Here the question is which of 11 crystals of space group I-42m gives a mean nearest-neighbour distance of 2.471 Å. A deviation of 0.030 Å is allowed. The mean nearest-neighbour distance is calculated candidate by candidate, using PBEsol in the unnamed code.

Each candidate comes with a known mean atomic mass. The values are listed here.

```
candidate   mean atomic mass (u)
Au2HgSiTe4                   142
SrCaZr2O6                     41
SrRu2PbO6                     59
Ga4SiSn3                      83
Y2ScInF12                     35
Ga3InTe4                     104
Al2CuAgTe4                    92
Cd4Sn3Pb                     127
TiSn3O8                       44
PtIr4RuSi6                   103
CdCu2GeTe4                   103
```

Earlier results cover crystals of space group I-42m. In them, the mean nearest-neighbour distance is mostly larger where the mean atomic mass is higher. This helps decide which candidate to try.

First comes TiSn3O8. Its result is 1.963 Å. Too low. The next candidate needs a higher mean atomic mass. That is PtIr4RuSi6, at 103 u. Its result is 2.451 Å. PtIr4RuSi6 gives 2.451 Å. This meets the target of 2.471 Å. The search took two runs.